I want to find, among 12 crystals that contain aluminium, one with a formation energy of −3.558 eV/atom, within 0.100 eV/atom. I compute the candidates one after another with r2SCAN in VASP 6.6.1.

Earlier calculations give the following mean nearest-neighbour distance for the candidates.

```
candidate       structure  mean nearest-neighbour distance (Å)
TiCrAlC             P-3m1                                2.185
AlSb             wurtzite                                2.675
AlIn2B2Sb5         C222_1                                2.475
Mg3Zn3Al4N8            C2                                1.940
Sc2AlBiO6              R3                                2.004
Al8In2Sb2As3P5         Cm                                2.436
LaYAl2O6               R3                                2.007
AlTlAg2S4             I-4                                2.372
AlIn4As3P2             Cm                                2.520
LuAlO3           P6_3/mmc                                1.925
Al3Cu2Ag             Fmm2                                2.503
AlCoCuIr             P3m1                                2.514
```

In earlier results for crystals that contain aluminium, the ones with a larger mean nearest-neighbour distance have mostly shown a higher formation energy. This guides which candidate I try next. The first candidate is AlIn4As3P2, which gives −0.429 eV/atom. The value is above the target. I move to LuAlO3, whose mean nearest-neighbour distance is smaller (1.925 Å), and obtain −3.580 eV/atom. With this crystal the target is met, and I end the search after two runs.